For Zr2TeN (Pmm2), the biaxial strain in the (100) plane is sought at which the in-plane stress equals 3.777 GPa to within 0.700 GPa. Each run uses PBE in VASP. Calculations are available only at -3, -1.5, +1.5 and +3 %.

A first calculation at -1.5 % gives -4.339 GPa. So far the value is too low. The next setting, +1.5 %, is chosen on the side indicated by the fact that more stretching needs more tensile stress, and it gives 3.751 GPa. With this result inside the tolerance, the search is complete after two runs.